The aim is to find, among 12 crystals of four elements, one whose minimum direct gap is 1.908 eV within 0.090 eV. Candidates are done one at a time, with r2SCANh in VASP. Before these calculations, all crystal structures had been relaxed with HSE06. Known beforehand is the mean atomic mass of every candidate:

```
candidate    structure  mean atomic mass (u)
MgSnAsP     I2_12_12_1                 62.23
Ga3CuP2Se2       P-4m2                 61.58
Ga3CuP2S2        P-4m2                 49.85
Ga2CuAgSe4         I-4                 78.34
Ca2HfTiO6       P4/mmm                 40.25
ZnAg2SiS4          I-4                 54.68
ZnGaAsS            R3m                 60.52
La2ScInO6       P2_1/c                 53.36
Sr2HfTiO6       P4/mmm                 49.76
Ga3CuP2Te2       P-4m2                 73.73
MgZn2CdS4        I-42m                 49.46
AlGaAg2Te4          Pc                102.86
```

Among crystals of four elements, those with a higher mean atomic mass mostly have a smaller minimum direct gap. Earlier results show this. The search uses it. The first candidate is AlGaAg2Te4. Its minimum direct gap comes out at 1.558 eV. The result lies below the target. Next is Ga2CuAgSe4, with a lower mean atomic mass of 78.34 u. It gives 1.212 eV. Against the rule of thumb, Ga2CuAgSe4 moved the result further from the target. The mean atomic mass alone does not settle it. The search continues. A lower mean atomic mass should raise the result, so we calculate Ga3CuP2Te2, with 73.73 u, and find 1.134 eV. This is a step away from the target, contrary to the rule of thumb. The mean atomic mass of Ga3CuP2Te2 did not predict it well. The search continues. Since the value is below the target, we try MgSnAsP, with a lower mean atomic mass of 62.23 u. This gives 1.845 eV. This crystal matches the target. The search ends after four runs.